The lattice parameter b of Y2TaN3O (Immm) as a function of pressure

At what pressure would the lattice parameter b of Y2TaN3O (Immm) reach 3.9477 Å, within 0.0040 Å? Calculations with vdW-DF3-opt1 in Quantum ESPRESSO were used to find out. Only a fixed set of settings was available for the simulations: 0, 5, 10 and 15 GPa.

The first run, at 0 GPa, gave 3.9785 Å. With the current value too high, the search drew on a basic fact: pressure usually shortens the lattice parameters. Following it, the next run was made at 10 GPa and gave 3.9176 Å. Fitting a straight line to the last two runs gave an estimate of about 5.1 GPa. The closest available setting was 5 GPa, and it yielded 3.9465 Å. The value was within the tolerance of the target, which ended the search after three runs.

Each run mentioned above is listed here in the order in which it was done.

```
pressure (GPa)   b (Å)
0               3.9785
10              3.9176
5               3.9465
```